The aim is the thickness of a film with (100) faces giving ZnAlNO (Pca2_1) a band gap of 2.965 eV, within 0.004 eV, found by HSEsol calculations in VASP. Structural relaxation preceded the calculations and was done with HSE06. The computed data cover only the settings 5.5, 8.2, 11 and 13.7 Å.

Run one, at 8.2 Å, gives 3.042 eV.

The value is too high, and one run does not show which way to go, so 13.7 Å is tried next: 2.963 eV.

This meets the target within the tolerance and concludes the search.